This section looks for a density of 4.1 g/cm³, to within 0.1 g/cm³, among 10 crystals that contain sulfur. The density of each candidate is computed separately with r2SCAN0 in VASP 6.6.1. For all candidates, the mean atomic mass is known in advance:

\begin{tabular}{lr}
\hline
candidate & mean atomic mass (u) \\
\hline
InCdSbS (R3m) & 95 \\
ZnAg2GeSe2S2 (Fmm2) & 72 \\
BeS (zinc blende) & 21 \\
ScInS2 (R-3m) & 56 \\
HfBeAg2S4 (I-42m) & 66 \\
AgGaS2 (P-4m2) & 60 \\
PbS (rock salt) & 120 \\
InCdAsS (R3m) & 84 \\
KScS2 (R-3m) & 37 \\
ScRhS (half-Heusler) & 60 \\
\hline
\end{tabular}

The choice is guided by earlier results for crystals that contain sulfur, in which a higher mean atomic mass mostly coincides with a higher density. A first calculation for HfBeAg2S4 gives 5.2 g/cm³. The value is too high, so we turn to KScS2, whose mean atomic mass is lower at 37 u. Its result is 2.7 g/cm³. From a straight line through the two latest results, the target corresponds to a mean atomic mass of roughly 53 u. Among the remaining crystals, ScInS2 (56 u) is closest. Its result is 4.1 g/cm³. This result lies within the tolerance, so this crystal is the one looked for.